For NbWS4 (P-6m2), we look for the biaxial strain in the (0001) plane that brings the mean nearest-neighbour distance to 2.442 Å, to within 0.001 Å, using PBE+D3(BJ) calculations in GPAW 26.7.0. The available settings are limited to 0, +0.5, +1 and +1.5 %.

The search opens with a run at +1.5 %. The result is 2.445 Å. So far the result is too high, and stretching a crystal usually moves its atoms apart. That points to +0.5 %, and the run there gives 2.438 Å. By a linear estimate from the last two points, the target sits at about +1.07 %. The run at +1 %, the closest available, gives 2.442 Å. Close enough to 2.442 Å, so no further runs are needed.